We search among 14 crystals that contain arsenic for one with a bulk modulus of 89 GPa. A difference of 2 GPa is allowed. Each candidate is calculated in turn with rev-vdW-DF2 in VASP.

Below is the mean nearest-neighbour distance of each candidate, as found in earlier calculations.

| candidate | mean nearest-neighbour distance (Å) |
|---|---|
| GaBAsN (Amm2) | 1.685 |
| AsP (R3m) | 2.448 |
| BAs (P6_3/mmc) | 1.956 |
| As4Se3 (R-3m) | 2.649 |
| AsN (Cmc2_1) | 1.912 |
| InBAsN (Amm2) | 1.736 |
| Sn2AsBr (Pmn2_1) | 2.787 |
| AsP5 (Cm) | 2.276 |
| AlBAsN (Amm2) | 1.675 |
| KSn2AsBr2 (P-6m2) | 3.092 |
| B3AsN2 (Cm) | 1.567 |
| BAs (P-6m2) | 1.956 |
| As3P (R-3m) | 2.425 |
| As2Te2Se (R-3m) | 2.829 |

For crystals that contain arsenic, earlier results link mean nearest-neighbour distance and bulk modulus. Where the mean nearest-neighbour distance is larger, the bulk modulus is mostly lower. This helps us pick candidates.

Our first choice is As4Se3. The calculated bulk modulus is 47 GPa. The value is below the target. Next comes BAs (P6_3/mmc), whose mean nearest-neighbour distance is smaller at 1.956 Å. The result is 62 GPa. This is too low. So we pick a crystal with a smaller mean nearest-neighbour distance: B3AsN2, with 1.567 Å. It gives 139 GPa. The straight line through the last two results reaches the target at a mean nearest-neighbour distance of about 1.820 Å, and InBAsN (1.736 Å) is closest among those left. It gives 68 GPa. Linear estimate puts the mean nearest-neighbour distance at about 1.686 Å, so GaBAsN (1.685 Å) is next. It gives 85 GPa. The result is too low. A crystal with a smaller mean nearest-neighbour distance should help. We choose AlBAsN, at 1.675 Å, and get 89 GPa. This is the crystal we want. It took six runs to find it.